This section identifies which of 13 crystals of four elements has a minimum direct gap of 1.6 eV, within 0.2 eV. The minimum direct gap is calculated for one candidate at a time with HLE16 in VASP. The geometries used here come from an earlier relaxation with HSE06.

The candidates and their previously known mean atomic mass are as follows.

```json
[
  {"candidate": "BaCaTi2O6", "structure": "Pmm2", "mean atomic mass (u)": 36.9},
  {"candidate": "Li6PIO5", "structure": "F-43m", "mean atomic mass (u)": 21.5},
  {"candidate": "Li2LaAlO4", "structure": "C2/m", "mean atomic mass (u)": 30.5},
  {"candidate": "BaSrTi2O6", "structure": "Pmm2", "mean atomic mass (u)": 41.7},
  {"candidate": "Zn2SiSnO6", "structure": "R3", "mean atomic mass (u)": 37.4},
  {"candidate": "AlGaAsP", "structure": "Pmm2", "mean atomic mass (u)": 50.7},
  {"candidate": "LaAlAg2O4", "structure": "C2/m", "mean atomic mass (u)": 55.7},
  {"candidate": "GaInAsP", "structure": "Pmm2", "mean atomic mass (u)": 72.6},
  {"candidate": "Li6PBrO5", "structure": "F-43m", "mean atomic mass (u)": 17.9},
  {"candidate": "AlGa2As2P", "structure": "Imm2", "mean atomic mass (u)": 57.9},
  {"candidate": "LaAlCu2O4", "structure": "C2/m", "mean atomic mass (u)": 44.6},
  {"candidate": "Zn2GeSnO6", "structure": "R3", "mean atomic mass (u)": 41.8},
  {"candidate": "Ba2TaBiO6", "structure": "C2/m", "mean atomic mass (u)": 76.1}
]
```

The choice of candidates rests on a trend seen in earlier results for crystals of four elements, where a higher mean atomic mass mostly comes with a smaller minimum direct gap. The initial calculation, for Zn2GeSnO6, yields 3.2 eV. This is too high, so a crystal with a higher mean atomic mass is taken next: AlGa2As2P, whose mean atomic mass is 57.9 u. It gives 1.6 eV. This crystal thus meets the target of 1.6 eV within the tolerance and ends the search after two runs.